The aim here is to find the biaxial strain in the (001) plane at which TiVSi4 (Amm2) has a volume per atom of 13.586 Å³ to within 0.040 Å³. We address this with PBEsol in VASP. Runs are available at 0, +1.2, +2.4 and +3.6 % and at no other settings.

Beginning at +3.6 %, we find 13.939 Å³.

The value so far is too high. Since stretching a crystal usually gives it more volume, the next run moved to +1.2 %, which gave 13.501 Å³.

Since the target falls between the values obtained at +1.2 % and +3.6 %, the next run was placed at +2.4 %, which yields 13.714 Å³.

None of the settings gives a result within the tolerance. The target, 13.586 Å³, falls between the results for +1.2 % and +2.4 %, which sit next to each other in the list. Of these, +1.2 % comes closer, with 13.501 Å³, while a straight-line estimate between the two gives about +1.7 %.